I ran Stillinger-Weber in LAMMPS 22 Jul 2025 to find the pressure at which ZnTe (P6_3mc) reaches a lattice parameter a of 4.224 Å. The tolerance was 0.005 Å. I can only run it at 0, 1, 2 and 4 GPa.

Starting at 2 GPa, I got 4.262 Å.

Right now the value is too high. Since pressure usually shortens the lattice parameters, I moved to 4 GPa. The value there is 4.223 Å. That is close enough to the target of 4.224 Å, and I stopped there.